There are 14 crystals that contain chromium to choose from. The target is a maximum zone-centre phonon frequency without LO shift of 293 cm⁻¹, with a tolerance of 20 cm⁻¹. The candidates are calculated one after another with PET-OMat-S in UPET.

The next table shows one value per candidate. It is the mean nearest-neighbour distance, taken from earlier calculations.

```
candidate	structure	mean nearest-neighbour distance (Å)
VCr2WN2	P4mm	2.02
Hf2CrN3	P-3m1	2.18
Cr3TeO8	Pm	1.93
CrP2	P6/mmm	2.45
CrCo2	I4/mmm	2.46
Mn2Cr2C	P4/mmm	2.03
TaCrN2	Pmm2	2.13
Nb4CrCN4	R3m	2.17
Ta8Cr	I4/mmm	2.79
Li4Cr3NiO8	R-3m	2.05
MnCrAlSb	P2_1	2.56
CrWN	P4/nmm	2.07
MnCrGeP	P3m1	2.34
Cr2CoPd	P4/mmm	2.51
```

The choice of candidate follows earlier results. For crystals that contain chromium, the maximum zone-centre phonon frequency without LO shift mostly falls as the mean nearest-neighbour distance rises.

The first crystal to be calculated is Hf2CrN3. It gives 539 cm⁻¹.

The last result is above the target. So I looked for a larger mean nearest-neighbour distance. Cr2CoPd has a mean nearest-neighbour distance of 2.51 Å and gives 281 cm⁻¹.

The target of 293 cm⁻¹ is met within the tolerance. The search over crystals took two runs.